# Search over strain along [0001] under uniaxial stress for the target mean nearest-neighbour distance of Zr3CrN4 (R-3m)

This memo records a search for the strain along [0001] under uniaxial stress at which Zr3CrN4 (R-3m) has a mean nearest-neighbour distance of 2.2362 Å, within 0.0006 Å, using MACE-MPA-0 in MACE. The accessible settings are limited to 0, +1.5, +3 and +4.5 %.

The first run, at +1.5 %, gives 2.2292 Å. The current value is too low. Since stretching a crystal usually moves its atoms apart, the next run uses +3 %. It gives 2.2328 Å. From a straight line through the two latest results, the target falls at roughly +4.4 %. The closest available setting is +4.5 %. It yields 2.2365 Å. This is within tolerance of the target, and the search ends.